# Target maximum zone-centre vibration frequency of ZrSiS (P4/nmm) reached through the share of Zr replaced by Hf

At which share of Zr replaced by Hf does the maximum zone-centre vibration frequency of ZrSiS (P4/nmm) come to 398 cm⁻¹, within 1 cm⁻¹? This is determined with PET-MAD-S 1.6+D3(BJ) in UPET 0.3.1. No settings other than 0, 25, 50, 75 and 100 % were considered in the runs.

A first run at 25 % gives 390 cm⁻¹. As the result is too low and its dependence on the setting is not yet known, 75 % is tried as a second point. It yields 401 cm⁻¹. Linear estimation from the last two results gives about 61 %. At 50 %, the nearest setting available, 396 cm⁻¹ is obtained. The target of 398 cm⁻¹ falls between the results for 50 % and 75 %, which are adjacent settings, yet neither result is within the tolerance. 50 % comes closest, at 396 cm⁻¹. A straight line between the two results gives about 60 %.